In this exercise we search among 11 crystals of the Cu3Au type for one whose longitudinal speed of sound is 3.727 km/s within 0.090 km/s. Each candidate is calculated in turn with PET-MAD-S 1.6 in UPET 0.3.1. We begin with the mean atomic mass, already known for each candidate and collected in the table.

```json
[
  {"candidate": "TaRh3", "mean atomic mass (u)": 122.4},
  {"candidate": "AgSn3", "mean atomic mass (u)": 116.0},
  {"candidate": "Al3Ir", "mean atomic mass (u)": 68.3},
  {"candidate": "AgPd3", "mean atomic mass (u)": 106.8},
  {"candidate": "LaPd3", "mean atomic mass (u)": 114.5},
  {"candidate": "Au3Pt", "mean atomic mass (u)": 196.5},
  {"candidate": "GaPt3", "mean atomic mass (u)": 163.7},
  {"candidate": "AuPd3", "mean atomic mass (u)": 129.1},
  {"candidate": "Pt3Sn", "mean atomic mass (u)": 176.0},
  {"candidate": "CuIr3", "mean atomic mass (u)": 160.1},
  {"candidate": "AgPt3", "mean atomic mass (u)": 173.3}
]
```

Earlier results for crystals of the Cu3Au type show that mean atomic mass and longitudinal speed of sound mostly move in opposite directions, so that a higher mean atomic mass tends to go with a smaller value of longitudinal speed of sound. We use this to guide the choice among the candidates.

We start with Au3Pt, for which the calculation gives 3.082 km/s.

Since the result is too low, we choose GaPt3, whose mean atomic mass of 163.7 u is lower. The calculation gives 4.088 km/s.

If the last two results are joined by a straight line, the target falls at a mean atomic mass of about 175.5 u. The remaining candidate closest to this is Pt3Sn, with 176.0 u, and we find 3.666 km/s.

The result meets the condition, so this is the crystal sought, found after three runs.